Task: find which of 10 films with (001) faces has an electron affinity of 4.4 eV, within 0.1 eV. The electron affinity is calculated for one candidate at a time with PBE in GPAW 26.7.0. Table of band gaps for all candidates, taken from earlier calculations:

| candidate | crystal structure | film | band gap (eV) |
|---|---|---|---|
| BaF2(001) | Pnma | 4.0 Å | 6.2 |
| MgH2(001) | rutile | 6.0 Å | 3.6 |
| AgCl(001) | rock salt | 5.6 Å | 1.4 |
| CaBr2(001) | – | 11 Å, Ca at the surface | 4.2 |
| Nb3N5(001) | Cmcm | 5.2 Å | 0.5 |
| AlPO4(001) | P2_1 | 4.5 Å | 5.5 |
| BaI2(001) | Pnma | 10.8 Å | 4.1 |
| KI(001) | rock salt | 14.4 Å | 3.8 |
| PbSe(001) | rock salt | 9.3 Å | 0.8 |
| NaCl(001) | rock salt | 5.6 Å | 5.0 |

Earlier results for films with (001) faces show that those with a larger band gap mostly have a smaller electron affinity. This guides the choice of candidates.

First candidate: MgH2(001). Calculated electron affinity: 2.1 eV.

The value falls short of the target. Next is Nb3N5(001), which has a smaller band gap (0.5 eV). Result: 4.9 eV.

A straight line through the two latest points meets the target near a band gap of 1.1 eV, so AgCl(001) (1.4 eV) is chosen. Result: 4.4 eV.

This is the crystal that was looked for, and the search ends.